We ask which of 12 films that contain aluminium has a band gap of 0.321 eV, within 0.080 eV. The band gap is calculated with PBE in VASP 6.6.1, one candidate at a time. Earlier calculations provide the mean nearest-neighbour distance for all of the candidates, summarised in the table that follows.

```
candidate          crystal structure                    film  mean nearest-neighbour distance (Å)
Al4As3P(010)                      Cm                   6.0 Å                                2.415
Al2CO(010)                      Ima2                   7.8 Å                                1.873
Al2Au(110)              antifluorite                  10.7 Å                                2.611
AlPd(001)                      P2_13                   4.9 Å                                2.540
Al3SbAs2(100)                  I-4m2                   4.2 Å                                2.461
Al2CuAg2(010)                   Immm                   3.9 Å                                2.614
Al2Pd3(110)                   I4/mmm                   4.4 Å                                2.516
AlGa5N6(10-10)                  P31m                   9.6 Å                                1.901
AlNiPdBi(110)                 Pmn2_1                  10.5 Å                                2.536
AlBN2(010)                        Cm                   6.7 Å                                1.553
Sc3Al2InN6(11-20)                  –  9 Å, In at the surface                                2.094
AlIn2As3(11-20)                 P3m1                   8.5 Å                                2.560
```

Within films that contain aluminium, earlier results link a larger mean nearest-neighbour distance to a smaller band gap in most cases, which offers a guide for the search.

Starting with Al2Pd3(110), we obtain a band gap of 0.000 eV.

That falls short of the target, which points to a smaller mean nearest-neighbour distance. The next candidate is Al4As3P(010) (2.415 Å), and it yields 0.349 eV.

This crystal is therefore the one being looked for, and the search stops.